The pressure at which the lattice parameter c of SrWO4 (I4_1/a) reaches 11.395 Å, within 0.030 Å, was determined from PBEsol calculations performed with GPAW 26.7.0. The available settings are restricted to 0, 2.5, 5, 7.5 and 10 GPa.

The search was started at 0 GPa, where 11.843 Å was found. The value obtained so far was too high. Since pressure usually shortens the lattice parameters, the search moved to 2.5 GPa, which gave 11.671 Å. A linear estimate from the previous two runs suggests 6.5 GPa. Accordingly, 7.5 GPa was chosen as the nearest available setting, yielding 11.378 Å. Agreement within the tolerance was thereby reached after three runs, and the search was ended.

For reference, the runs discussed above are tabulated below in the order in which they were made.

\begin{tabular}{lr}
\hline
pressure (GPa) & c (Å) \\
\hline
0 & 11.843 \\
2.5 & 11.671 \\
7.5 & 11.378 \\
\hline
\end{tabular}